We search for the pressure that brings the volume per atom of AlAgS2 (I-42d) to 20.44 Å³ within 0.04 Å³, using HSE12 in VASP. The setup permits calculations at 0, 1, 2 and 3 GPa and at no other settings.

The search begins at 0 GPa, which gives 21.28 Å³. The current result is too high, and pressure lowers the volume per atom. The search therefore tries 2 GPa next and obtains 20.70 Å³. A linear estimate from the last two results points to roughly 2.9 GPa, so the next run goes to 3 GPa, the closest available setting, and returns 20.44 Å³. That result meets the tolerance, and the search ends after three runs.